Which share of Mg replaced by Zn gives MgO (rock salt) an isotopically pure lattice thermal conductivity at 300 K of 17.83 W/(m K), within 2.00 W/(m K)? Runs with PBEsol in Quantum ESPRESSO 7.5 settle it. You can run the calculation at 0, 25, 50, 75 and 100 %, but at no other setting.

The run at 25 % comes first and returns 22.12 W/(m K). That is too high, and one run does not show which way to go, so a second run follows at 50 %: 17.23 W/(m K). The result is close enough to 17.83 W/(m K), and the search ends here. Interpolation between runs puts the exact value of 17.83 W/(m K) at about 46.9 %.